Search across 15 crystals that contain magnesium. Target formation energy: -2.943 eV/atom ± 0.070 eV/atom. Each candidate is run with PBEsol in GPAW 26.7.0. For each candidate, mean nearest-neighbour distance is already known from earlier calculations:

| candidate | structure | mean nearest-neighbour distance (Å) |
|---|---|---|
| Mg3Au | P-6m2 | 2.8657 |
| MgCuAgSiSe4 | I-4 | 2.3896 |
| MgZnTe2 | R-3m | 2.8695 |
| Mg3HgSe2S2 | P3m1 | 2.5096 |
| LiMgSb | half-Heusler | 2.7337 |
| MgGeAsP | R3m | 2.4226 |
| MgZnCd2O4 | P1 | 2.0235 |
| Mg8SeS7 | P3m1 | 2.4529 |
| Mg3P2 | Pn-3m | 2.5902 |
| MgZn2O3 | Immm | 2.1164 |
| KMgP | P4/nmm | 2.8753 |
| MgTiAl2O6 | R-3 | 1.8810 |
| MgCoO2 | P4/mmm | 1.9643 |
| MgHg3Te4 | P-43m | 2.8009 |
| MgZnCd2Te4 | I-4 | 2.6947 |

Guide for the selection: in earlier results for crystals that contain magnesium, mean nearest-neighbour distances and formation energies mostly rise together.

Starting point MgZnCd2Te4, result -0.490 eV/atom.

The result is above target, so MgTiAl2O6, with a smaller mean nearest-neighbour distance of 1.8810 Å, is next. It gives -2.940 eV/atom.

Match found after two runs: this is the crystal that was sought.